We search 13 films that contain titanium for a work function of 3.71 eV, allowing 0.04 eV. The candidates are calculated one after another with PBEsol, using Quantum ESPRESSO.

From earlier calculations we know the mean nearest-neighbour distance of each candidate. These values are collected below.

| candidate | crystal structure | film | mean nearest-neighbour distance (Å) |
|---|---|---|---|
| TiZn2Pd(110) | P4/mmm | 4.2 Å | 2.6063 |
| TiAlRu2(110) | P4/mmm | 8.5 Å | 2.5597 |
| Ti4CN(100) | I-4m2 | 4.2 Å | 2.0571 |
| TiRuGe(001) | P4/nmm | 18.2 Å | 2.5805 |
| Ti2N(110) | I4_1/amd | 5.8 Å | 1.9687 |
| TiPdSi2(010) | Pmc2_1 | 14.3 Å | 2.4259 |
| TiNiSi2(100) | Pmmn | 5.8 Å | 2.3302 |
| TiRu(110) | – | 9 Å, Ti at the surface | 2.5728 |
| Ti4CuSi3(001) | – | 10 Å, Cu at the surface | 2.4385 |
| ZrTi2WC4(11-20) | R-3m | 4.7 Å | 2.1064 |
| TiW3(010) | Cmmm | 4.5 Å | 2.5719 |
| TiAlCo2(110) | – | 8 Å, Ti at the surface | 2.4272 |
| HfTiN(100) | Cmmm | 7.0 Å | 2.0974 |

Among films that contain titanium, a larger mean nearest-neighbour distance mostly goes with a larger work function, according to earlier results. We use this to choose the next candidate.

First, TiW3(010) is calculated. The result is 4.69 eV. This is too high, so the next candidate should have a smaller mean nearest-neighbour distance: ZrTi2WC4(11-20), with 2.1064 Å. It gives 3.98 eV. The value exceeds the target, which points to a crystal with a smaller mean nearest-neighbour distance. Ti2N(110) has 1.9687 Å, and its calculation gives 3.34 eV. A straight line through the last two results puts the target at a mean nearest-neighbour distance of about 2.0483 Å. Among the remaining candidates, Ti4CN(100) comes nearest, with 2.0571 Å, and gives 3.61 eV. A linear estimate based on the last two results points to a mean nearest-neighbour distance of about 2.0898 Å. We take HfTiN(100), whose mean nearest-neighbour distance of 2.0974 Å is closest among those left, and get 3.65 eV. Across five runs, no crystal was found that meets the requirement. The reasoning is as follows: the rule and the results gathered so far point to a mean nearest-neighbour distance between 2.0974 Å and 2.1064 Å, but none of the candidates still untried has a value in that window. The closest result was obtained for HfTiN(100), namely 3.65 eV.